Which of 17 crystals that contain zinc has a density of 4.33 g/cm³? A deviation of up to 0.07 g/cm³ is accepted. The density is computed with HSE06 in VASP 6.6.1, for one crystal after another.

For all candidates, the mean atomic mass is known in advance. It is listed in the following table.

\begin{tabular}{lr}
\hline
candidate & mean atomic mass (u) \\
\hline
MgZnSe2 (I-42d) & 62 \\
Zn4CdSe3S2 (R3m) & 67 \\
ZnHgPbSe3 (P3m1) & 118 \\
MgZn3Se2S2 (R3m) & 55 \\
Zn2Si2As3P (C2) & 55 \\
ZnSnO3 (Amm2) & 46 \\
Zn4Si3SnP8 (C2) & 45 \\
Zn2SiO4 (I-42d) & 32 \\
Zn4CdSe3S2 (I-4m2) & 67 \\
ZnSnP2 (I-42d) & 62 \\
Zn2GeSnP4 (I-4) & 56 \\
Cu2ZnSnSe4 (I-4) & 78 \\
ZnSiSbAs (I2\_12\_12\_1) & 73 \\
ZnSiO3 (R-3) & 28 \\
Sc2ZnO4 (R3m) & 31 \\
Zn3TeS2 (Cmc2\_1) & 65 \\
ZnSiO3 (Amm2) & 28 \\
\hline
\end{tabular}

The choice of candidates is guided by earlier results for crystals that contain zinc. In these, the density is mostly higher when the mean atomic mass is higher.

1. ZnSiSbAs is calculated first. It gives 4.92 g/cm³.
2. The value is too high. Zn2Si2As3P is calculated next, because its mean atomic mass of 55 u is lower. The result is 4.39 g/cm³.

This is the crystal the search was looking for. It was found after two runs.